Matching a wanted volume per atom within crystals of space group C2/m

Which of these 10 crystals of space group C2/m comes to a volume per atom of 14.1 Å³, within 0.8 Å³? Each is calculated in turn with PBE using VASP 6.6.1.

Below, the mean atomic mass is listed for each candidate. These values are already known.

```
candidate,mean atomic mass (u)
ZrAl3B3N,27.3
ZrBr3,82.7
Pb,207.2
Mg3ZrN2,32.0
NbSnSe4,87.9
Cl,35.5
BeTeS4,44.1
Li3Cd2Pb2,94.3
Be3Te2S,52.4
In3PN2,67.2
```

Previous work on crystals of space group C2/m shows that their mean atomic masses and volumes per atom mostly increase together, which guides the selection. We begin with Be3Te2S. Its volume per atom comes out as 20.8 Å³. This is too high, so a crystal with a lower mean atomic mass is next: ZrAl3B3N, with 27.3 u. It gives 13.1 Å³. A straight line through the last two results puts the target at a mean atomic mass of about 30.6 u. Of the remaining candidates, Mg3ZrN2 comes nearest, with 32.0 u, and it gives 16.3 Å³. No crystal meeting the condition was found in three runs. Taken together with the guiding rule, the results narrow the wanted mean atomic mass to the interval between 27.3 u and 32.0 u. The untried candidates all lie outside it, so the search ends. The closest value obtained was 13.1 Å³, for ZrAl3B3N.